The question here is which pressure sets the mean nearest-neighbour distance of Zr3WMo2N6 (P3m1) to 2.2079 Å, within 0.0020 Å, and we answer it with r2SCAN calculations in VASP. Only the settings 0, 5, 10, 15 and 20 GPa are open to calculation.

At 0 GPa, the first run yields 2.2309 Å. So far the result is too high, and pressure usually brings the atoms closer together. The search therefore continues with 10 GPa and obtains 2.2091 Å. The run at 10 GPa gives 2.2091 Å, which meets the target of 2.2079 Å. The search takes two runs.